**Required biaxial strain in the plane normal to [001] for a given volume per atom of Sr (fcc)**

This memo records a search for the biaxial strain in the plane normal to [001] at which Sr (fcc) reaches a volume per atom of 51.31 Å³, give or take 0.09 Å³. All runs use PBEsol in the unnamed plane-wave code. My runs are limited to -3, -2.5, -2, -1.5, -1, -0.5, 0, +0.5, +1, +1.5, +2, +2.5 and +3 %.

Starting point: 0 %, with a result of 51.93 Å³.

It is known that stretching a crystal usually gives it more volume. The value I have is too high, so I stepped to -2 % on the appropriate side and obtained 51.12 Å³.

The straight line through the last two results meets the target at about -1.53 %. At -1.5 %, the closest setting, the result is 51.34 Å³.

-1.5 % meets the target with 51.34 Å³, so the search ends after three runs.